Calculations with SevenNet-l3i5 in SevenNet 0.13.0 are carried out at several settings of pressure in order to determine where the volume per atom of Co3IrSi3Ge (R3) reaches 11.84 Å³, within 0.03 Å³. Calculations are available only at the following settings: 0, 2.5, 5, 7.5 and 10 GPa.

The search begins at 10 GPa, where the result is 11.45 Å³.

At this stage the result is too low. It is known that pressure lowers the volume per atom. The search therefore moves to 7.5 GPa, where the calculated value is 11.56 Å³.

From the last two points, a linear estimate puts the target at roughly 1.1 GPa. Using 0 GPa, the nearest available setting, the calculation gives 12.00 Å³.

A linear estimate based on the last two results places the target near 2.7 GPa. The run is made at the closest available setting, 2.5 GPa, and yields 11.83 Å³.

The result matches the target within the tolerance, and the workflow stops after four runs.